Calculations with PET-MAD-S 1.6+D3(BJ) in UPET 0.3.1, done for one candidate at a time, are used to find which of 14 crystals of space group Cm that contain sulfur has a mean nearest-neighbour distance of 2.428 Å, within 0.008 Å. The following table lists the known mean atomic mass of every candidate.

```
candidate,mean atomic mass (u)
Mg3CdSe2S2,50.92
Ga2In4Se5S,85.47
W2MoSeS5,78.10
WMo2S6,63.12
Ge2Sn2Se7S,80.63
Ga6TeSe3S2,70.58
W2Mo2Se3S5,79.73
Cd5PbSe3S3,91.86
AlIn7S8,67.95
In4Se3S,91.03
Cd5Se2S3,81.62
Zn6Te5S,88.53
Bi6Te3Se4S2,134.45
BeCu2SiSeS3,42.42
```

Earlier results for crystals of space group Cm that contain sulfur show that those with a higher mean atomic mass mostly also have a larger mean nearest-neighbour distance. This guides the choice of candidates. The search begins with W2MoSeS5, which gives 2.416 Å. For W2Mo2Se3S5, chosen for its higher mean atomic mass of 79.73 u after a result that was too low, the calculation gives 2.430 Å. That is close enough to 2.428 Å, so the search stops after two runs.